For WMo3N4 (Imm2), the strain along [001] under uniaxial stress is varied until the volume per atom comes to 9.97 Å³ within 0.01 Å³, with each run calculated by PET-MAD-S 1.6 in UPET. The available settings are -3.6, -2.4, -1.2 and 0 %, and runs at settings in between are not possible.

Starting at −3.6 %, the calculation gives 9.91 Å³. So far the result is too low. It is known that stretching a crystal usually gives it more volume. Following this, the search moves to −1.2 % and obtains 10.03 Å³. Using a straight line through the two latest results gives about −2.4 %, and the run at −2.4 %, the nearest setting, gives 9.97 Å³. That is close enough to 9.97 Å³, and the search stops after three runs.